The aim is a crystal among 11 crystals that contain beryllium whose density is 1.470 g/cm³, within 0.200 g/cm³. The density is obtained with PBE in VASP for one candidate after another.

The candidates and their known mean atomic masses are:

```json
[
  {"candidate": "Ca2Be (P6/mmm)", "mean atomic mass (u)": 29.72},
  {"candidate": "SrBe4Cd (F-43m)", "mean atomic mass (u)": 39.35},
  {"candidate": "BeH3 (Pm-3n)", "mean atomic mass (u)": 3.01},
  {"candidate": "BeAu (rock salt)", "mean atomic mass (u)": 102.99},
  {"candidate": "BeGa2 (P6/mmm)", "mean atomic mass (u)": 49.49},
  {"candidate": "BeCd2S3 (P6/mmm)", "mean atomic mass (u)": 55.00},
  {"candidate": "BeCd2Te3 (Cc)", "mean atomic mass (u)": 102.77},
  {"candidate": "BeGa3 (P4/mmm)", "mean atomic mass (u)": 54.55},
  {"candidate": "Be6Tl (Pm-3m)", "mean atomic mass (u)": 36.92},
  {"candidate": "BeGe3 (Cu3Au type)", "mean atomic mass (u)": 56.73},
  {"candidate": "Be3NiS4 (P-43m)", "mean atomic mass (u)": 26.75}
]
```

Earlier data on crystals that contain beryllium show that the density is mostly higher where the mean atomic mass is higher. This holds for crystals that contain beryllium and directs the search.

A first calculation for Be6Tl yields 3.300 g/cm³. This is too high, so a crystal with a lower mean atomic mass is next: Be3NiS4, at 26.75 u. It gives 2.955 g/cm³. Since the value is above the target, BeH3 is chosen for its lower mean atomic mass of 3.01 u. Its result is 1.134 g/cm³. Expected range for the mean atomic mass: 3.01 u to 26.75 u, from the results so far and the search rule. Target: 1.470 g/cm³. No untried candidate falls inside this range. Nearest computed value: 1.134 g/cm³, for BeH3.